The aim is to find the strain along [11-20] under uniaxial stress at which TiS (NiAs type) has a density of 4.44 g/cm³, to within 0.01 g/cm³. I use PBE in VASP 6.6.1. I can run calculations only at the following settings: -1.5, 0, +1.5 and +3 %.

The first run, at 0 %, gives 4.46 g/cm³. The value so far is too high. Since stretching a crystal usually lowers its density, I moved to +3 %, which gives 4.40 g/cm³. Drawing a straight line through the last two results puts the target near +1.0 %. At +1.5 %, the nearest setting, I obtain 4.43 g/cm³. That is within the tolerance, so the search ends here.